We run UPET with PET-MAD-S 1.6 on SiGeSn2 (P-4m2) and change the pressure until the minimum optical phonon frequency lands on 55 cm⁻¹, within 1 cm⁻¹. The settings we can actually compute are 0, 1.5, 3, 4.5 and 6 GPa, and that is the full list.

At 6 GPa, our first calculation gives 35 cm⁻¹.
Starting at an end of the range, we get a value that is too low. That leaves one direction to search in. 4.5 GPa comes next and gives 41 cm⁻¹.
A straight line through the last two runs hits the target at about 1.0 GPa. The nearest setting we can use is 1.5 GPa, and it gives 51 cm⁻¹.
The linear estimate from the last two runs puts the target at about 0.3 GPa. So we go to 0 GPa, the nearest setting we have, which gives 55 cm⁻¹.
That is within the tolerance, so we stop here after four runs.

Let's put every run in one table, in the order we made them.

| pressure (GPa) | min. optical phonon at Γ (cm⁻¹) |
|---|---|
| 6 | 35 |
| 4.5 | 41 |
| 1.5 | 51 |
| 0 | 55 |